# Selection of a crystal by density of states near the Fermi level from films with (110) faces

Which of 10 films with (110) faces had a density of states near the Fermi level of 0.45 states/eV per atom, to within 0.02 states/eV per atom, was determined by calculating one candidate at a time with vdW-DF-C09 in SIESTA 5.4.2.

The following table gives the mean nearest-neighbour distance of the candidates, as found in earlier calculations.

```
candidate        crystal structure                    film  mean nearest-neighbour distance (Å)
TiNbAl2Ag4(110)                  –  8 Å, Nb at the surface                                 2.72
Ga4Ni3(110)                   C2/m                  10.9 Å                                 2.39
LiBi(110)                   P4/mmm                   7.1 Å                                 3.16
Co5Mo4Si6(110)                   –  9 Å, Mo at the surface                                 2.31
InNi2Sn(110)               Heusler                   9.0 Å                                 2.65
V(110)                         bcc                   8.4 Å                                 2.47
Li2CdAg(110)                     –  9 Å, Ag at the surface                                 2.76
V4Co5Si6(110)                    –   9 Å, V at the surface                                 2.30
Li4Cd2CuAg(110)                  –  9 Å, Cu at the surface                                 2.64
Li4Cd2AgAu(110)                  –  9 Å, Au at the surface                                 2.73
```

For films with (110) faces, earlier results showed that the density of states near the Fermi level was mostly lower where the mean nearest-neighbour distance was larger. The search made use of this.

1. The first candidate, InNi2Sn(110), gave a density of states near the Fermi level of 0.57 states/eV per atom.
2. The result exceeded the target, and Li4Cd2AgAu(110), whose mean nearest-neighbour distance was 2.73 Å, was chosen for its larger mean nearest-neighbour distance. It gave 0.49 states/eV per atom.
3. A linear estimate from the last two results placed the target near a mean nearest-neighbour distance of 2.77 Å. The closest remaining candidate was Li2CdAg(110), at 2.76 Å, which gave 0.52 states/eV per atom.
4. The result for Li2CdAg(110) moved away from the target, against the rule of thumb, so the mean nearest-neighbour distance was not all that counted. The search went on. Since the value was above the target, the search moved to a larger mean nearest-neighbour distance with LiBi(110), at 3.16 Å, which gave 0.46 states/eV per atom.

The result matched the target of 0.45 states/eV per atom within the tolerance, so this crystal was the one sought.